The question addressed is at which strain along [001] under uniaxial stress the transverse strain of Zn2GaCuS4 (I-42m) comes to −0.567 %, within 0.060 %. It is answered with PBEsol calculations in VASP. Runs are restricted to -1.5, -0.75, +0.75 and +1.5 %.

The first run, at −1.5 %, gives 0.576 %. The value obtained so far is too high. Since a crystal that is stretched in one direction usually shrinks across it, −0.75 % was run next, and 0.285 % was obtained.

A linear estimate from the last two runs places the target at about +1.45 %. The run is made at +1.5 %, the nearest available setting, and gives −0.561 %. The tolerance is met, and the search is concluded after three runs.